At which biaxial strain in the (001) plane does the volume per atom of Zn2GaPN4 (I-4) reach 10.77 Å³, within 0.01 Å³? I answer this question with calculations using PET-MAD-S 1.6 in UPET. Calculations are available only at the following settings: 0, +1, +2 and +3 %.

A first calculation at 0 % yields 10.59 Å³.

The value so far is too low. Since stretching a crystal usually gives it more volume, I move to +2 %, which gives 10.77 Å³.

This lies within the tolerance of the target, so I end the search here, after two runs.